# The substitution energy of point defects in crystals that contain titanium and the search for a wanted value

The target is a substitution energy of 8.33 eV, with a tolerance of 0.20 eV, and the candidates are 15 point defects in crystals that contain titanium. Their substitution energy is calculated one by one with r2SCAN+SOC in the unnamed code.

Earlier calculations provide the distance to the site's neighbours of each candidate, and the table below summarises them.

\begin{tabular}{lrrr}
\hline
candidate & crystal structure & defect & mean distance to neighbours (Å) \\
\hline
TiCoSi & P-62m & Hf-doped, cell of 27 atoms & 2.843 \\
TiS & NiAs type & Zr-doped, cell of 36 atoms & 2.547 \\
Ti6SiGe2 & P-62m & Sb-doped, cell of 54 atoms & 2.689 \\
TiN & rock salt & La-doped, cell of 54 atoms & 2.340 \\
TiCr2 & cubic Laves & Ta-doped, cell of 24 atoms & 2.870 \\
TiTaAl2 & P4/mmm & Zn-doped, cell of 32 atoms & 2.838 \\
TiTa2Si2 & P4/mbm & Sb-doped, cell of 30 atoms & 2.719 \\
TiAlCu2 & Heusler & Cd-doped, cell of 32 atoms & 2.669 \\
PbTiO3 & P4mm & Li-doped, cell of 30 atoms & 2.165 \\
Ti3In & P6\_3/mmc & Pb-doped, cell of 24 atoms & 2.963 \\
Ti2InN & P6\_3/mmc & Ga-doped, cell of 32 atoms & 2.987 \\
Ti3WC4 & R-3m & Hf-doped, cell of 32 atoms & 2.225 \\
Ti5Si3 & P6\_3/mcm & Hf-doped, cell of 48 atoms & 2.668 \\
Ti2SbP & P6\_3/mmc & Sn-doped, cell of 32 atoms & 2.840 \\
TiNbAl2Ru4 & R-3m & Hf-doped, cell of 32 atoms & 2.681 \\
\hline
\end{tabular}

Earlier results suggest a useful rule for point defects in crystals that contain titanium: where the distance to the site's neighbours is larger, the substitution energy is mostly lower. The search followed this rule in choosing candidates.

The search begins with Cd-doped TiAlCu2, for which the calculation gives 0.96 eV. With the result too low, Hf-doped Ti3WC4 is chosen next for its smaller distance to the site's neighbours of 2.225 Å. It gives 0.20 eV. Against the rule of thumb, Hf-doped Ti3WC4 lies further from the target than the previous candidate. Evidently the distance to the site's neighbours is not all that counts, and further candidates are considered. Since the result lies below the target, the next candidate should have a smaller distance to the site's neighbours. This is Li-doped PbTiO3, with 2.165 Å, and its calculation gives 8.30 eV. The result agrees with the target of 8.33 eV within the tolerance, and the search among the crystals ends here.